This section looks among 17 crystals of space group P-4m2 for one whose volume per atom lies within 0.80 Å³ of 15.36 Å³. Each candidate was calculated in turn with WC in GPAW. For all candidates the mean atomic mass is known beforehand, as shown here.

```
candidate	mean atomic mass (u)
SnSiO4	35
Al3GaSb2As2	68
HfSn3O8	55
AlIn3P4	62
AlBP2	25
AlInAs2	73
GaInAs2	84
AlGaBi2	129
Cu2ICl	72
Al2Ga3InN6	38
Si7C	26
SiGe3	61
InCuSe2	84
Cd2TeSe	108
GeSnPb2	151
Ge3Pb	106
LiInSe2	70
```

In earlier results for crystals of space group P-4m2, those with a higher mean atomic mass mostly had a larger volume per atom. I relied on this when choosing the next candidate. I began with AlInAs2, which gave 25.32 Å³. As the result was above the target, the next candidate needed a lower mean atomic mass. AlBP2, with 25 u, gave 15.73 Å³. This crystal is the one that was sought, and the search ended after two runs.